The maximum zone-centre phonon frequency without LO shift of ZnS (P6_3mc) is to be brought to 359 cm⁻¹, within 2 cm⁻¹. The required biaxial strain in the (10-10) plane is found by runs with r2SCAN, done in the unnamed code. No settings other than -3.6, -2.4, -1.2 and 0 % can be used for the runs.

The search is started at 0 %. The result is 342 cm⁻¹.

Too low a value was returned by the first run. That run had been made at an extreme setting. For this reason the remaining candidates all lie on one side, and -2.4 % is taken next. The result is 356 cm⁻¹.

The last step went the right way, but not far enough. So -3.6 % is tried, further on. It gives 364 cm⁻¹.

Between -3.6 % and -2.4 %, no further settings are available. The target of 359 cm⁻¹ falls between their results, but neither is within the tolerance. The closer value, 356 cm⁻¹, is given by -2.4 %. By a straight line between the two results, the target would be reached at about -2.9 %.